## Finding the uniaxial strain along y that gives TiC (rock salt) a target volume per atom

At which uniaxial strain along y does the volume per atom of TiC (rock salt) reach 10.31 Å³, within 0.04 Å³? Calculations with r2SCAN in the unnamed plane-wave code answer this. Calculations are available only at the following settings: -5.97, -3.76, -0.51, 0 and +1.39 %.

Starting at 0 %, the run gives 10.14 Å³.

The value so far is too low. Since stretching a crystal usually gives it more volume, the next run moves to +1.39 %, which gives 10.28 Å³.

Here the result meets the tolerance, and the search ends.